**A search of crystals of four elements for a target maximum zone-centre phonon frequency without LO shift**

This section shows how to search a set of 11 crystals of four elements for a maximum zone-centre phonon frequency without LO shift of 598.0 cm⁻¹, within 20.0 cm⁻¹. The maximum zone-centre phonon frequency without LO shift of each candidate is calculated in turn with PET-OMAD-S in UPET.

We start from earlier calculations, which provide the bulk modulus of each candidate. The following table summarizes them.

| candidate | structure | bulk modulus (GPa) |
|---|---|---|
| LiGaInPt | F-43m | 103 |
| Al2GaAsP2 | I-4m2 | 76 |
| Hf2TiNb2N5 | I4mm | 274 |
| Ba2Ag2CS | P-6m2 | 54 |
| Mg2Zn2CdSe5 | I-4m2 | 53 |
| Hf2NbCN2 | Imm2 | 262 |
| Zn3Cd3SeS5 | Cm | 64 |
| MgIn2GeN4 | I-4 | 141 |
| ZrHfW2Mo2 | Imm2 | 197 |
| TaNb3Bi2As2 | Cm | 136 |
| Cs2CuSbBr6 | P4/mmm | 27 |

Within crystals of four elements, earlier results show that the maximum zone-centre phonon frequency without LO shift is mostly higher when the bulk modulus is higher. This observation guides the choice that follows.

1. To begin with, we calculate Ba2Ag2CS and find a maximum zone-centre phonon frequency without LO shift of 237.6 cm⁻¹.
2. Because this is too low, the next run is for ZrHfW2Mo2, a crystal with a higher bulk modulus (197 GPa). It yields 306.7 cm⁻¹.
3. We are below the target, so we look for a higher bulk modulus. The choice falls on Hf2TiNb2N5, with 274 GPa, which gives 659.4 cm⁻¹.
4. From a straight line through the last two results we estimate a bulk modulus of about 261 GPa. The best match among the remaining crystals is Hf2NbCN2 (262 GPa), for which we find 641.1 cm⁻¹.

In summary, the search closes without a result. The results so far and the guiding rule point to a bulk modulus between 197 GPa and 262 GPa, but no untried candidate lies in that range. Across four runs, the closest value was 641.1 cm⁻¹, obtained for Hf2NbCN2.